Out of 11 crystals that contain sulfur, the goal is one with a formation energy of -0.650 eV/atom, within 0.040 eV/atom. Candidates are calculated one after another with PBE in Quantum ESPRESSO 7.5. The table below gives the known mean atomic mass of each candidate.

```
candidate,mean atomic mass (u)
Nb2S5 (I4/mmm),49.44
HgPb2TeS2 (I4mm),134.45
Cd5Te2S3 (I-4m2),91.34
CdHg3S4 (P3m1),105.30
BaNa4S2Br2 (P4/mmm),50.36
SrGeTeS6 (P-31m),53.36
LiAgSO4 (P6_3),30.12
Zn3PbS4 (R3m),66.45
HfAu2S3 (Cc),111.44
CdHg4TeS4 (R3m),117.06
Ni3Bi2S2 (C2/m),94.02
```

A rule of thumb from earlier work on crystals that contain sulfur: where the mean atomic mass is higher, the formation energy is mostly higher. This guides the choice here. For CdHg3S4, the first one tried, the formation energy is -0.276 eV/atom. To bring the value down, the next candidate needs a lower mean atomic mass. That is Zn3PbS4, with 66.45 u, which gives -0.654 eV/atom. So this crystal is the one, found after two runs.